Searching crystals that contain aluminium for a given band gap

Among 11 crystals that contain aluminium, one with a band gap of 2.421 eV is sought, within 0.100 eV. The band gap comes from r2SCAN runs in GPAW, one candidate after the other. Structures had been relaxed with PBEsol before these calculations. The mean atomic mass of each candidate is already known:

| candidate | structure | mean atomic mass (u) |
|---|---|---|
| AlCoCuIr | F-43m | 85 |
| Al4Sb3P | P-43m | 63 |
| InAlN2 | R-3m | 42 |
| Al2InAs3 | I-4m2 | 66 |
| AlGaIn2Sb3As | Cm | 96 |
| Al2Ga3InP6 | P3m1 | 47 |
| NbAl | P-3m1 | 60 |
| AlInSbAs | R3m | 85 |
| YAl5N6 | P3m1 | 26 |
| AlGaIn4N6 | Cm | 53 |
| AlIr2W | Heusler | 149 |

In earlier results for crystals that contain aluminium, mean atomic mass and band gap mostly move in opposite directions. A candidate with a higher mean atomic mass is therefore expected to have a smaller band gap.

AlGaIn2Sb3As comes first. Its band gap is 0.559 eV. That is too low, so the next candidate has a lower mean atomic mass: InAlN2, at 42 u. It gives 2.477 eV. That matches 2.421 eV within the tolerance. The search stops after two runs.